It was to be determined at which pressure the density of VAl3 (I4/mmm) comes to 3.883 g/cm³ within 0.020 g/cm³. Calculations were performed with the unnamed plane-wave code at the r2SCAN level. Calculations can be performed only at the following settings: 0, 3, 6 and 12 GPa.

The first run, at 0 GPa, gave 3.792 g/cm³. So far the result is too low. It is known that pressure raises the density. Accordingly, 6 GPa is chosen as the next setting, and 3.954 g/cm³ is obtained.

Drawing a straight line through the last two points yields about 3.4 GPa for the target. The next run was therefore performed at 3 GPa, giving 3.875 g/cm³. The target of 3.883 g/cm³ is thus met within the tolerance, and the search is ended after three runs.